Among 11 crystals that contain platinum, one with an effective hole mass of 1.476 mₑ is sought. The tolerance is 0.060 mₑ. Calculations use r2SCAN+rVV10 in the unnamed code and cover one candidate per run. Known values of the band gap from earlier calculations are listed for all candidates.

```
candidate   structure  band gap (eV)
PtSnS4           C2/m            1.0
ZrPtSe4          P2/m            0.3
PtO2        CdI2 type            1.7
Pt2Sn3S10        C2/m            1.6
TiPtS4           C2/m            0.4
HfPtS4           C2/m            0.8
PtSn2Se3S3         Cm            1.2
Y4NiPt3Sb4      P-43m            0.4
PtSnSe2S2        C2/m            0.5
PtSnS4           P2/m            1.2
SrPtS2O          Cmcm            0.4
```

Earlier results for crystals that contain platinum show a trend. Those with a larger band gap mostly have a larger effective hole mass. This guides the choice of candidates.

TiPtS4 is calculated first. It gives 0.815 mₑ.

Since the value is too low, HfPtS4 follows. Its band gap of 0.8 eV is larger. The calculation gives 1.028 mₑ.

By a straight line through the last two points, the target needs a band gap of about 1.6 eV. Of the remaining crystals, Pt2Sn3S10 is closest with 1.6 eV. It yields 1.449 mₑ.

This crystal is the one sought. The search ends after three runs.